Finding a crystal with a chosen volume per atom among crystals of two elements

Target: a volume per atom of 7.18 Å³, within 0.60 Å³. Candidates: 16 crystals of two elements. I calculate them one by one with r2SCAN, in VASP.

Known mean atomic mass for all candidates:

| candidate | structure | mean atomic mass (u) |
|---|---|---|
| MgCu2 | cubic Laves | 50.5 |
| SiO2 | P4_12_12 | 20.0 |
| Pt3B | P6_3/mmc | 149.0 |
| LaPt2 | cubic Laves | 176.4 |
| TaSi2 | I4/mmm | 79.0 |
| SiC | P6_3mc | 20.0 |
| Be3C2 | P-3m1 | 10.2 |
| MnAs | NiAs type | 64.9 |
| CsTi3 | P6_3/mmc | 69.1 |
| ScAl2 | cubic Laves | 33.0 |
| NaH | P4/mmm | 12.0 |
| In3As | Cu3Au type | 104.8 |
| NiSi | P4/nmm | 43.4 |
| O2F | antifluorite | 17.0 |
| PtAs2 | Pa-3 | 115.0 |
| ZnS | R3m | 48.7 |

Previous results for crystals of two elements link mean atomic mass and volume per atom. Those with a higher mean atomic mass mostly have a larger volume per atom, and I choose on that basis.

The first calculation, for TaSi2, gives 14.52 Å³.

That is above the target. Next is ScAl2, with a lower mean atomic mass of 33.0 u. Result: 17.98 Å³.

The result for ScAl2 moved away from the target, against the rule of thumb. So the mean atomic mass is not all that counts. I continue. We need a lower value, so we choose Be3C2 with its lower mean atomic mass of 10.2 u. It gives 7.15 Å³.

This crystal meets the target. Done after three runs.